### Finding a crystal with a chosen mean nearest-neighbour distance among crystals that contain tin

Calculations with MACE-MPA-0+D3(BJ) in MACE are made for one candidate after another, to find which of 14 crystals that contain tin has a mean nearest-neighbour distance of 1.96 Å within 0.03 Å.

Known values of the mean atomic mass for the candidates are as follows.

| candidate | mean atomic mass (u) |
|---|---|
| ZnSnTe2 (R3m) | 109.82 |
| Hf3SnSe2S6 (C2/m) | 83.71 |
| GeSn2Se6 (C2/m) | 87.10 |
| SiGeSn2O8 (P-1) | 38.84 |
| ZrHfSn2Pb4O12 (Amm2) | 76.40 |
| BaCe2SnO6 (R3) | 63.23 |
| Ba2SnPbO6 (Fm-3m) | 69.66 |
| Ba2SrSn3O9 (Cmmm) | 57.49 |
| GeSnO4 (P-42_1m) | 42.56 |
| Si2SnC3 (I-4m2) | 35.15 |
| Si2GeSnO8 (Pm) | 31.29 |
| KScSn2O6 (P4/mmm) | 41.75 |
| ZnSn2O3 (P4/nmm) | 58.47 |
| Si2SnCO8 (C2) | 26.24 |

Previous calculations on crystals that contain tin show a tendency for the mean nearest-neighbour distance to be larger when the mean atomic mass is higher, and this informs the selection.

The calculation for KScSn2O6, the first candidate, gives a mean nearest-neighbour distance of 2.16 Å. The result exceeds the target, so the search turns to a lower mean atomic mass. With Si2SnCO8, whose mean atomic mass is 26.24 u, the value is 1.57 Å. A straight line through the last two results puts the target at a mean atomic mass of about 36.49 u. Of the candidates left, Si2SnC3 comes nearest (35.15 u), and it gives 1.94 Å. This lies within the tolerance of the target, and the crystal is the one looked for. The search ends after three runs.